### Finding the pressure that gives Rb2SnBr6 (Fm-3m) a target mean nearest-neighbour distance

Goal of this workflow: a mean nearest-neighbour distance of 2.81 Å (within 0.01 Å) for Rb2SnBr6 (Fm-3m), reached by adjusting the pressure. Each run is a SevenNet-0+D3(BJ) calculation in SevenNet 0.13.0. The settings available for a run are 0, 1, 2, 3 and 4 GPa, and nothing in between.

Running at 0 GPa first, we obtain 2.89 Å. Running 2 GPa next gives 2.84 Å. This setting was chosen because the value was too high and pressure usually brings the atoms closer together. A straight line through the last two runs reaches the target at about 3.2 GPa. The nearest available setting is 3 GPa, which gives 2.83 Å. A linear estimate from the last two runs suggests 5.0 GPa. The nearest setting on offer is 4 GPa, and it gives 2.81 Å. This meets the target within the tolerance. The search took four runs in total.